This entry determines, by calculations with LDA in VASP 6.6.1, the pressure that brings the volume per atom of Zn3TeC (Pmmm) to 16.7 Å³ within 0.1 Å³. The available runs are limited to the settings 0, 4, 8 and 16 GPa.

The first calculation, at 4 GPa, yields 16.0 Å³.

It is known that pressure lowers the volume per atom. With the current value too low, the appropriate next setting is therefore 0 GPa, giving 16.7 Å³. The result meets the target within the tolerance, and the search stops here, after two runs.